**Adjustment of biaxial strain in the (0001) plane to obtain a given maximum zone-centre phonon frequency without LO shift in MoS2 (P6_3/mmc)**

At which biaxial strain in the (0001) plane does the maximum zone-centre phonon frequency without LO shift of MoS2 (P6_3/mmc) come to 454.4 cm⁻¹, within a tolerance of 1.0 cm⁻¹? This is established through calculations with rev-vdW-DF2 using VASP 6.6.1. Calculations can be performed only at the following settings: -1.5, 0, +1.5 and +3 %.

The first run, at 0 %, gives 461.6 cm⁻¹.

The value exceeds the target, but one run gives no indication of the direction to take. A second run at +1.5 % gives 454.6 cm⁻¹.

The target is thereby reached within the tolerance, and the search closes after two runs.